The search described below seeks the share of S replaced by Te at which MgCdS2 (P3m1) has a band gap of 2.5 eV, within 0.1 eV, with every run done with HSE06@PBE in GPAW. The crystal structures used here had been relaxed beforehand with PBE. Runs are available at 0, 16.7, 50, 83.3 and 100 % and at no other settings, which means the setting in question can only be one of these.

At 0 %, the first value obtained is 2.8 eV.

With the first run placed at an extreme setting and its result too high, the remaining choices all lay on one side of it. The search therefore continued with 16.7 %, and the result there was 2.5 eV. Since the value is within the tolerance, the search ends at this run, having used two runs in total.